The maximum zone-centre phonon frequency without LO shift of SiGe (P6_3mc) depends on the biaxial strain in the (0001) plane, and the task is to find the setting at which it equals 494.0 cm⁻¹ within 3.0 cm⁻¹. All calculations use PET-OMat-S in UPET. Only the settings -4.5, -3, -1.5 and 0 % are available for the runs.

As a starting point, a run at 0 % yields 471.1 cm⁻¹.

With the first run at an extreme setting and its value too low, all remaining choices lay on one side. Of these, −3 % was taken next. Its result was 503.1 cm⁻¹.

By a linear estimate from the two most recent runs, the target lies at about −2.1 %. The calculation at the nearest available setting, −1.5 %, gives 488.2 cm⁻¹.

The closest result is that of −1.5 %, with 488.2 cm⁻¹. It belongs to one of the two neighbouring settings −3 % and −1.5 %, whose results enclose the target of 494.0 cm⁻¹ without either falling within the tolerance. A straight line between them reaches the target at about −2.1 %.